The question here is at which biaxial strain in the (001) plane the density of NaIO4 (I4_1/a) reaches 4.198 g/cm³, within 0.005 g/cm³. I answer it with calculations using PBEsol in VASP. The calculations can be set up at -1, -0.5, 0, +0.5 and +1 %, and at no other settings.

Starting at 0 %, the calculation gives 4.249 g/cm³. So far the result is too high. It is known that stretching a crystal usually lowers its density. That points to +0.5 % as the next setting, and it gives 4.223 g/cm³. A straight line through the last two runs reaches the target at about +0.98 %. The nearest available setting is +1 %, which gives 4.196 g/cm³. The target of 4.198 g/cm³ is now met within the tolerance, so the search ends after three runs.